The question addressed here is at which biaxial strain in the (001) plane the mean nearest-neighbour distance of Li2Si2O5 (Ccc2) reaches 1.702 Å, within 0.001 Å, and it is answered by PBEsol calculations in VASP. Calculations are available only at 0, +1, +2 and +3 %, so the answer can be given only in terms of these settings.

A first calculation at +1 % gives a value of 1.693 Å.

The value obtained so far is too low, and since stretching a crystal usually moves its atoms apart, the next run was placed at +2 %, which gave 1.698 Å.

From a straight line through the last two results, the target should be reached at about +2.8 %, and the run at the nearest available setting, +3 %, yields 1.702 Å.

This lies within the tolerance of the target, and the search therefore ends here.